This brief searches 11 crystals that contain magnesium for one whose effective hole mass is 0.283 mₑ, to within 0.010 mₑ. Each candidate is calculated in turn with r2SCAN, using the unnamed plane-wave code. The minimum direct gap of each candidate is known from earlier calculations and is listed below.

```
candidate           minimum direct gap (eV)
MgSe (zinc blende)                     3.33
Mg3TeS2 (P3m1)                         1.94
MgZn4Te5 (I-4m2)                       1.92
MgZn3Te2Se2 (P3m1)                     0.98
MgCdS2 (P3m1)                          2.49
MgHgTe2 (I-42d)                        1.24
MgCdSn2P4 (I-4)                        1.32
Mg3Zn3Se2S4 (P3m1)                     2.34
CsMgBr3 (P6_3/mmc)                     4.94
MgGeAs2 (Pna2_1)                       1.30
MgHg5S6 (Cm)                           0.37
```

For crystals that contain magnesium, earlier results suggest that the minimum direct gap and the effective hole mass tend to rise together. Candidates with a larger minimum direct gap are therefore expected to have a larger effective hole mass.

For Mg3Zn3Se2S4, the first candidate, the calculated effective hole mass is 0.467 mₑ.

Since the value is too high, we turn to MgZn4Te5, with a smaller minimum direct gap of 1.92 eV. The result is 0.277 mₑ.

This crystal meets the target within the tolerance, which ends the search after two runs.